Choice of a crystal with a prescribed mean nearest-neighbour distance from crystals of space group P-6m2 that contain cobalt

Which of 13 crystals of space group P-6m2 that contain cobalt comes to a mean nearest-neighbour distance of 2.4947 Å, within 0.0100 Å? Calculations with PET-OMat-S in UPET, made one candidate at a time, answer this. For all candidates the mean atomic mass is known beforehand, as shown here.

```
candidate   mean atomic mass (u)
MnFe2Co                     56.4
VCo2Ir2Ge                  104.3
TaNbCo4                     84.9
Co3Au3Sn2                  125.6
CoCuSn2                     90.0
CoRhRu2                     91.0
NbCo4W                      85.4
Co3Cu                       60.1
FeCo9                       58.6
Ti4AlCoN2                   38.2
Mn2CoNiSi2                  47.3
MgCo6P4                     45.6
CoCu2Sn                     76.2
```

For crystals of space group P-6m2 that contain cobalt, earlier results indicate that the mean nearest-neighbour distance is mostly larger where the mean atomic mass is higher. I chose the candidates accordingly. I began with MgCo6P4, which gave 2.2732 Å. The value was too low. CoCuSn2 has a higher mean atomic mass (90.0 u) and gave 2.5681 Å. I estimated the required mean atomic mass at about 78.9 u with a straight line through the last two points. CoCu2Sn, at 76.2 u, was the closest match left and gave 2.4548 Å. From the last two results, a linear estimate pointed to a mean atomic mass of about 81.1 u. Among the remaining candidates, TaNbCo4 was closest, with 84.9 u, and its result was 2.4967 Å. Its value matches the target of 2.4947 Å within the tolerance, so this is the crystal I was looking for.